The strain along [111] under uniaxial stress required for Al3Co (Cu3Au type) to have a uniaxial stress of 2.7 GPa, within a tolerance of 0.5 GPa, is found through a series of PBEsol calculations in GPAW. Runs can be carried out at -3, -1.5, +1.5 and +3 %, and at no other setting.

The search begins at +3 %, where the result is 4.5 GPa. It is known that more stretching needs more tensile stress. As the result so far is too high, the search moves to −1.5 %, where the value is −3.0 GPa. The last two runs, joined by a straight line, point to roughly +1.9 %. At +1.5 %, the closest setting that can be used, the result is 2.4 GPa. This satisfies the tolerance, which concludes the search.